Which strain along [100] under uniaxial stress gives Si3GeSnC3 (Pmm2) a uniaxial stress of 6.758 GPa within 0.800 GPa? Runs with PBE in GPAW answer this. Of all settings, only -3, -1.5, +1.5 and +3 % can be used for runs.

Run 1 at -1.5 %: -3.832 GPa. It is known that more stretching needs more tensile stress. With the value too low, this favours +1.5 %, which gives 3.604 GPa. A straight line through the last two results points to about +2.8 %. The nearest setting, +3 %, gives 7.272 GPa. That matches 6.758 GPa within tolerance, and the search stops here, after three runs.